# Solution: choosing the biaxial strain in the (001) plane that gives Ti2Pt2SiGe (P-4m2) its wanted volume per atom

Using PBE in VASP 6.6.1, runs at several settings of biaxial strain in the (001) plane are made until the volume per atom of Ti2Pt2SiGe (P-4m2) lies within 0.020 Å³ of 17.700 Å³. At settings other than -1.6, -0.8, 0, +0.8 and +1.6 %, no runs are possible.

The first run, at +0.8 %, gives 17.596 Å³. Here the value is too low. It is known that stretching a crystal usually gives it more volume, so +1.6 % is chosen next. The run gives 17.710 Å³. The search therefore ends here, after two runs, with a result close enough to 17.700 Å³. An interpolation between the runs puts exactly 17.700 Å³ at about +1.530 %.